A hunt through films that contain gallium for a given surface energy

We look among 12 films that contain gallium for a surface energy of 0.81 J/m², within 0.06 J/m². The surface energy is computed for a single candidate at a time, using PET-OMAD-S+D3(BJ) in UPET 0.3.1.

The mean nearest-neighbour distance of every candidate is already known from earlier calculations. Here they are.

| candidate | crystal structure | film | mean nearest-neighbour distance (Å) |
|---|---|---|---|
| GaInO3(11-20) | R3c | 10.5 Å | 1.95 |
| Al4GaP5(100) | Imm2 | 7.7 Å | 2.32 |
| Al2GaP3(100) | Imm2 | 7.7 Å | 2.32 |
| AlGaPN(11-20) | P3m1 | 6.9 Å | 1.97 |
| GaP(11-20) | wurtzite | 5.7 Å | 2.32 |
| Ga5SbAs4(010) | Cm | 4.1 Å | 2.43 |
| AlGa2P3(11-20) | P3m1 | 7.8 Å | 2.32 |
| GaInSbAs(11-20) | P3m1 | 10.7 Å | 2.52 |
| GaAlN2(11-20) | P3m1 | 4.8 Å | 1.84 |
| Al2Ga3P5(11-20) | R3m | 7.7 Å | 2.32 |
| AlGa5N6(10-10) | P31m | 14.3 Å | 1.89 |
| GaAlP2(11-20) | P3m1 | 11.5 Å | 2.32 |

The choice follows a trend seen in earlier results for films that contain gallium. In these crystals, the surface energy mostly falls as the mean nearest-neighbour distance rises. A larger mean nearest-neighbour distance usually means a lower surface energy.

1. First up is GaP(11-20), with a surface energy of 1.13 J/m².
2. That is too high. So the next crystal should have a larger mean nearest-neighbour distance. We pick Ga5SbAs4(010), with 2.43 Å. It gives 0.77 J/m².

That matches the target of 0.81 J/m². The search ends here, after two runs.